The search covers 11 crystals that contain selenium and seeks a density of 5.819 g/cm³, within 0.100 g/cm³. Each step is one optB88-vdW calculation in Quantum ESPRESSO. Known beforehand is the mean atomic mass of every candidate:

| candidate | mean atomic mass (u) |
|---|---|
| CuSe (P4_2/mmc) | 71.3 |
| CoSe (NiAs type) | 69.0 |
| Cd2SeS (P3m1) | 84.0 |
| Na3CaYSe4 (P-43m) | 57.1 |
| In2AgAsSe2 (I-4m2) | 95.1 |
| ZrSe2 (CdI2 type) | 83.1 |
| HgSe (rock salt) | 139.8 |
| SbAsTeSe2 (R3m) | 96.4 |
| Hg2SeS (P3m1) | 128.1 |
| BiSbTeSe2 (R3m) | 123.3 |
| Sc2AgAsSe2 (I-4m2) | 71.8 |

In earlier results for crystals that contain selenium, mean atomic masses and densities mostly rise together. A higher mean atomic mass thus suggests a higher density.

1. Starting with CuSe, the calculation gives 5.559 g/cm³.
2. Too low, so next a crystal with a higher mean atomic mass: Sc2AgAsSe2, at 71.8 u. It gives 4.274 g/cm³.
3. Sc2AgAsSe2 does not follow the guide, as its result moved away from the target. So more than mean atomic mass matters, and the search continues. To raise the result, the next crystal has a higher mean atomic mass: SbAsTeSe2, 96.4 u, giving 5.863 g/cm³.

With this result the target 5.819 g/cm³ is met, and this crystal is the answer.